**Dependence of the mean nearest-neighbour distance of Ga2Tl2Se3S (P3m1) on the pressure**

At what pressure does the mean nearest-neighbour distance of Ga2Tl2Se3S (P3m1) come to 2.562 Å, within 0.001 Å? To find out, calculations were run with PBE+D3(BJ) in VASP. Calculations are available only at the settings 0, 0.5, 1 and 1.5 GPa.

A first calculation at 0 GPa gives a value of 2.575 Å.

The value so far is too high. Since pressure usually brings the atoms closer together, the next run used 1 GPa, which gave 2.562 Å. This is close enough to the target of 2.562 Å, and the search stops.